### Which of the crystals of space group P-3m1 has the wanted density

We search 10 crystals of space group P-3m1 for one whose density equals 4.727 g/cm³ within 0.200 g/cm³. Each candidate in turn gets a calculation with PBEsol+D4 in VASP. We start from the mean atomic mass of each candidate, which the table gives:

| candidate | mean atomic mass (u) |
|---|---|
| ScTaN | 80 |
| MnO2 | 29 |
| Al3Cu2 | 42 |
| Ge2Sb2Te5 | 114 |
| Al2O3 | 20 |
| MgAl2C2 | 20 |
| La2O3 | 65 |
| Eu2O3 | 70 |
| Mg3Sb2 | 63 |
| EuAl2Si2 | 52 |

Earlier results for crystals of space group P-3m1 show that those with a higher mean atomic mass mostly have a higher density, and this guides the choice of the next candidate.

A first calculation for MgAl2C2 yields 3.028 g/cm³.

This is too low, so the next candidate has a higher mean atomic mass: Al3Cu2, with 42 u. It gives 4.859 g/cm³.

This crystal is therefore the one the search looks for.